The question is at which strain along [11-20] under uniaxial stress the volume per atom of ZnHgSeS (R3m) reaches 23.803 Å³, within 0.020 Å³. Calculations with PBEsol in VASP 6.6.1 provide the answer. Only the settings -2, -1, 0, +1 and +2 % can be examined, as the runs are restricted to these values.

The search begins at 0 %, where the value is 23.874 Å³.

Because stretching a crystal usually gives it more volume, a result that is too high points to the side of the range where −1 % lies, and the run at that setting gave 23.796 Å³.

This is close enough to the target of 23.803 Å³, and the search ended after two runs.